Finding the share of N replaced by P at which BN (wurtzite) reaches a target heat capacity at 300 K

Calculations with PET-OMAD-S in UPET are used to find the share of N replaced by P at which the heat capacity at 300 K of BN (wurtzite) equals 8.7 J/(K·mol of atoms) within 0.3 J/(K·mol of atoms). The available settings are 0, 25, 50, 75 and 100 %. No other setting can be run.

A first run at 25 % yields 11.3 J/(K·mol of atoms). The value is too high. One run gives no direction, so the next run is at 50 %, giving 13.2 J/(K·mol of atoms).

Since the last step went the wrong way, the next run is at 0 %, on the opposite side. It gives 8.6 J/(K·mol of atoms). Since the result is within the tolerance, the search ends. Between the runs, interpolation puts exactly 8.7 J/(K·mol of atoms) at about 0.9 %.